### Identifying, among crystals that contain antimony, a crystal with a given longitudinal speed of sound

The question is which of 14 crystals that contain antimony has a longitudinal speed of sound of 5.11 km/s, within 0.07 km/s. The longitudinal speed of sound is calculated with MACE-MPA-0 in MACE 0.3.16, one candidate at a time.

The table below gives the known mean atomic mass of every candidate.

```
candidate            mean atomic mass (u)
In4SbAs2P (I-4)                        95
In4SbAsP2 (P-4m2)                      90
Ga4SbAs2P (Pmm2)                       73
Sc3Sb2S (P-3m1)                        68
Sc5PtSb3 (P6_3/mcm)                    87
AlGa3Sb3As (Amm2)                      85
ScHf5FeSb2 (Amm2)                     137
AlIn2Sb3 (I-4m2)                      104
Al2Ga2SbP3 (Pm)                        51
TaCd2SbAs4 (Pmm2)                     103
Al3InSbAs2P (Pmm2)                     62
Ru3Sb (Pmmn)                          106
PbSb2O6 (P-31m)                        61
Al2GaIn3Sb4As2 (C2)                    92
```

In earlier results for crystals that contain antimony, the longitudinal speed of sound mostly falls as the mean atomic mass rises, and this relation guided which candidate came next.

For Ga4SbAs2P, the first crystal calculated, the longitudinal speed of sound is 4.59 km/s. As the value is below the target, Al3InSbAs2P is chosen next for its lower mean atomic mass of 62 u, and it gives 5.12 km/s. This crystal is therefore the one that was sought, and the search ended there.